### A search among crystals that contain gallium for a chosen effective hole mass

The question was which of 13 crystals that contain gallium has an effective hole mass of 0.66 mₑ, within 0.01 mₑ. The effective hole mass had to be calculated with r2SCAN in VASP for one candidate at a time. The crystal structures had been relaxed beforehand with PBEsol.

As a starting point, here are the band gaps of the candidates from earlier calculations.

```
candidate,band gap (eV)
Al2GaAs2P (Cm),1.7
AlGa2In2As5 (Cm),0.8
AlGa2In2As3P2 (Cm),1.1
Al2GaPN2 (Cm),0.4
Ga4InAsP4 (R3m),1.3
Al5GaN6 (P31m),4.4
AlGa2Sb2As (Cm),0.5
Al4GaP5 (R3m),1.8
Ga2HgSe2 (C2/m),1.5
Al3Ga4As6P (I-4m2),1.5
Al3Ga2Sb2As3 (Cm),1.2
AlGa3Sb4 (R3m),0.6
AlGaInAs3 (Imm2),1.0
```

For crystals that contain gallium, earlier results indicate that the effective hole mass is mostly larger where the band gap is larger. The choice of candidates followed this.

I began with AlGa2In2As3P2, whose effective hole mass came out as 0.18 mₑ. The result being too low, the next candidate was Al5GaN6, which has a larger band gap (4.4 eV). It gave 0.66 mₑ. That result identifies the crystal I was looking for, and no further candidates were examined.